**Adjusting biaxial strain in the (001) plane to reach a target volume per atom in FeNi (P4/mmm)**

Target for this search: a volume per atom of 10.63 Å³ for FeNi (P4/mmm), within 0.02 Å³, set by choosing the biaxial strain in the (001) plane. The runs are done with PBEsol in VASP. We can run the calculations at -2, -1, 0, +1 and +2 %, and at no other settings.

The search begins at −1 %, which gives 10.67 Å³. So far the result is too high. It is known that stretching a crystal usually gives it more volume. Following this, the search moves to −2 % and obtains 10.55 Å³. No available setting gives a result within the tolerance. The target 10.63 Å³ falls between the results for −2 % and −1 %, two neighbours, and −1 % comes closest at 10.67 Å³. Interpolating in a straight line gives about −1.3 %.